Using PBE in VASP, I vary the biaxial strain in the (001) plane until the volume per atom of Si2GeO6 (C2) is 13.82 Å³ to within 0.02 Å³. Runs are possible at -0.75, 0, +0.75 and +1.5 % and at no other setting.

I started at 0 % and got 13.65 Å³. So far the result is too low. I know that stretching a crystal usually gives it more volume, so the next setting to try was +0.75 %. It gave 13.82 Å³. Close enough to 13.82 Å³. Search done.